Finding the pressure that gives Li2TaNbO6 (Fm-3m) its desired minimum direct gap

At which pressure does the minimum direct gap of Li2TaNbO6 (Fm-3m) reach 3.91 eV, within 0.01 eV? Calculations with HSE06@PBE in GPAW 26.7.0 are used to answer this question. The geometries were not optimised in these calculations but taken from an earlier relaxation with r2SCAN. Calculations are available only at the following settings: 0, 2.5, 5, 7.5 and 10 GPa.

Starting at 10 GPa gives a value of 3.93 eV. Since the first run already used an extreme setting and its result came out too high, there was no choice about the direction of the next step. That step was 5 GPa, with a result of 3.89 eV. A straight line through the last two runs reaches the target at about 7.5 GPa. The nearest available setting is 7.5 GPa, which gives 3.91 eV. The result falls within the tolerance, which concludes the search.